## Screening crystals of space group Im-3m that contain germanium for a target shear modulus

Target: a shear modulus of 12 GPa, within 2 GPa, among 10 crystals of space group Im-3m that contain germanium. Candidates are calculated one at a time with PET-OMat-S in UPET 0.3.1.

The formation energy of each candidate is known from earlier calculations:

| candidate | formation energy (eV/atom) |
|---|---|
| Zr4Ir7Ge6 | -0.757 |
| Al3Ni4Ge | -0.514 |
| Co4SiGe3 | -0.095 |
| Co4Si3Ge | -0.287 |
| Zr4Ni7Ge6 | -0.626 |
| AlNi4Ge3 | -0.205 |
| InNi4Ge3 | -0.037 |
| Hf4Pt7Ge6 | -0.643 |
| GaNi4Ge3 | -0.135 |
| Ti4Ni7Ge6 | -0.512 |

Guide for the choice: in earlier results on crystals of space group Im-3m that contain germanium, those with a higher formation energy mostly had a lower shear modulus.

The search begins with Co4SiGe3, which gives 24 GPa. Above target. InNi4Ge3, whose formation energy is higher at -0.037 eV/atom, gives 13 GPa. This crystal satisfies the search for 12 GPa. Total: two runs.